Here is a search problem. For Zn7HgS8 (Pm), at which share of S replaced by Se does the formation energy come to -0.7143 eV/atom within 0.0040 eV/atom? The runs use PBE in Quantum ESPRESSO. Keep in mind that results can be obtained for 0, 12.5, 50, 87.5 and 100 % only, so those are the settings we can check.

At 100 %, the first calculation gives -0.6253 eV/atom.

We began at one end of the range and got a value above the target. The search can only continue in one direction now. Trying 87.5 % gives -0.6334 eV/atom.

The last step went the right way but not far enough, so we go further to 50 %. This gives -0.6645 eV/atom.

We moved in the right direction, just not far enough. The next run, at 12.5 %, gives -0.6983 eV/atom.

That step helped but fell short. Going on to 0 % gives -0.7132 eV/atom.

This meets the target of -0.7143 eV/atom within the tolerance, which took five runs in all.